Among 14 crystals that contain selenium, one with a minimum direct gap of 0.219 eV, within 0.050 eV, is sought. Candidates are calculated one at a time with r2SCAN+rVV10 in VASP. The calculations start from structures relaxed earlier with PBE+D3(BJ).

Each candidate's mean atomic mass, known beforehand, is given below.

```
candidate     structure  mean atomic mass (u)
Mo4Se3S5           P3m1                  65.1
Mo2SeS3           P-3m1                  61.2
As4Se3S3             Cm                  63.3
In2TeSe              Cm                 109.1
ZrSnSe2S2          P3m1                  72.0
ZrPtSe2S2            Pm                  84.7
Al2SeS           P6_3mc                  41.2
HfSn3SeS7          P3m1                  69.8
Ga3In5Te3Se5         Cm                  97.6
Bi2Te2Se           R-3m                 150.4
ZrSe3            P2_1/m                  82.0
Mo2Se3S              Cm                  76.8
Hf5Se8S2          P-3m1                 105.9
ZrHf2Se6          P-3m1                 102.4
```

Among crystals that contain selenium, a higher mean atomic mass has mostly come with a smaller minimum direct gap in earlier results, which guides the selection.

The search starts with Mo2SeS3, which gives 1.692 eV. Too high. Moving to a higher mean atomic mass, the next candidate is In2TeSe (109.1 u), which gives 0.552 eV. Since the result lies above the target, the next candidate should have a higher mean atomic mass. The choice is Bi2Te2Se (150.4 u), giving 0.247 eV. This crystal is therefore the one sought, found after three runs.